The biaxial strain in the (001) plane is adjusted until the volume per atom of HBr (Cmc2_1) lies within 0.07 Å³ of 22.61 Å³. Each run uses rev-vdW-DF2 as implemented in VASP. The search is restricted to -2.4, -1.2, 0, +1.2 and +2.4 %, since runs are possible at these settings alone.

The search begins at +1.2 %, which gives 22.23 Å³.

The last result was too low. The correction follows from the fact that stretching a crystal usually gives it more volume. The next run was made at +2.4 %. This gave 22.58 Å³.

This value is within the tolerance. The search ends after two runs.